This part of the work searches over strain along [1-100] under uniaxial stress for ZnIn2S4 (P6_3mc) until its volume per atom matches 22.54 Å³ to within 0.01 Å³, using PBE+D3(BJ) calculations in the unnamed code. The available settings are -3, -2, -1 and 0 %, and nothing in between can be run.

The first run, at 0 %, gives 22.71 Å³.

Our current value is too high, and stretching a crystal usually gives it more volume. That tells us which side to search, so the next setting was -1 %, giving 22.63 Å³.

Drawing a straight line through the last two results puts the target near -2.1 %. We ran the closest available setting, -2 %, and got 22.54 Å³.

We are now within the tolerance of the target, so no further runs are needed. In total the search took three runs.